Finding the biaxial strain in its plane that gives AlI3 (single layer) a chosen minimum direct gap

We want the minimum direct gap of AlI3 (single layer) at 2.998 eV, within 0.004 eV. Calculations with r2SCAN+D3(BJ) in GPAW tell us which biaxial strain in its plane achieves this. The structures come from an earlier relaxation with r2SCAN. The answer has to come from a fixed set of settings, because runs are possible only at 0, +1, +2 and +3 %.

A first calculation at 0 % gives 2.916 eV. Our first choice is the setting at one end of the range, and the result is too low. Only one side is left to search. We continue with +1 %, which gives 2.967 eV.

We fit a straight line to the last two runs and read off about +1.6 %. The run at +2 %, nearest to that, gives 2.985 eV. A linear estimate from the last two runs points to about +2.7 %. We run at +3 %, the closest setting we have, and get 2.999 eV. We are now within the tolerance, so no further run is needed. The search takes four runs in total.

For reference, the table sets out all the runs so far, from first to last.

```
strain (%)  minimum direct gap (eV)
0                             2.916
1                             2.967
2                             2.985
3                             2.999
```